Searching crystals that contain potassium for a set formation energy

Of 13 crystals that contain potassium, we looked for one with a formation energy of -3.358 eV/atom to within 0.080 eV/atom, calculating the formation energy with PBE+U in VASP 6.6.1 for one candidate at a time.

Each candidate's mean atomic mass, known beforehand, is listed here.

| candidate | structure | mean atomic mass (u) |
|---|---|---|
| KCr8O13 | R-3 | 30.1 |
| K5FeCo2O6 | I-42d | 33.2 |
| K2Fe2Ag4O5 | P2_1/c | 54.0 |
| KCrGeO4 | P2_13 | 32.5 |
| K2NaV3F12 | R-3m | 26.8 |
| KMnTlO2 | Ama2 | 66.1 |
| KMnAgF4 | P4/mmm | 39.7 |
| KLaV2O7 | P4/mmm | 35.6 |
| K2AlFeF7 | Imma | 26.7 |
| KV3AlO8 | Cm | 26.7 |
| KTiMnF7 | Cmcm | 27.5 |
| K2FeCoF7 | Imma | 29.6 |
| KFeRuF6 | Imma | 34.4 |

We relied on a trend seen earlier for crystals that contain potassium, where those with a higher mean atomic mass mostly also had a higher formation energy.

For the first candidate, KLaV2O7, the formation energy came out as -2.757 eV/atom. The result was above the target, so K2AlFeF7 came next, at a lower mean atomic mass of 26.7 u. It gave -3.289 eV/atom. This crystal was the one sought, which ended the search.